The question is which biaxial strain in the (001) plane brings the minimum optical phonon frequency of Pt2Si (I4/mmm) to 135.77 cm⁻¹, within 0.50 cm⁻¹. Calculations with PBE in CP2K 2026.2 answer it. The set of possible settings is limited to -1, -0.5, 0, +0.5 and +1 %.

First setting: 0 %. Result: 132.76 cm⁻¹. That is too low. The direction is not yet clear, so a second run follows at -1 %. It gives 127.26 cm⁻¹. A straight line through the last two results points to roughly +0.55 %. The next run uses +0.5 %, the nearest setting. It yields 135.45 cm⁻¹. This is close enough to 135.77 cm⁻¹. The search is complete.